The goal is a density of 6.050 g/cm³ for Ga2O3 (C2/m), give or take 0.020 g/cm³. The question is what biaxial strain in the (001) plane gets there. We use PET-MAD-S 1.6 calculations in UPET 0.3.1 to find out. Runs were possible at a fixed set of settings only. These were -1.5, 0, +1.5 and +3 %.

The first run is at 0 %. It gives 5.925 g/cm³. It is known that stretching a crystal usually lowers its density. With the value too low, the search turns to -1.5 %. The result there is 6.052 g/cm³. That is within the tolerance, and the search ends. The runs suggest, by interpolation, that 6.050 g/cm³ itself is reached at about -1.48 %.